We want the biaxial strain in the (0001) plane at which the mean nearest-neighbour distance of WMo3Se4S4 (P3m1) reaches 2.4714 Å, within 0.0010 Å, and we find it with r2SCAN+D3(BJ) calculations in VASP 6.6.1. The settings we can actually compute are -2, -1, 0, +1 and +2 %, and that is the full list.

Our first try is at 0 %, and it comes out at 2.4560 Å. Right now we are too low. Here the physics helps: stretching a crystal usually moves its atoms apart. That points us to +1 %, which gives 2.4634 Å. A straight line through the last two runs hits the target at about +2.1 %. The nearest setting we can use is +2 %, and it gives 2.4712 Å. This one lands close enough to 2.4714 Å, inside the tolerance, and the search ends.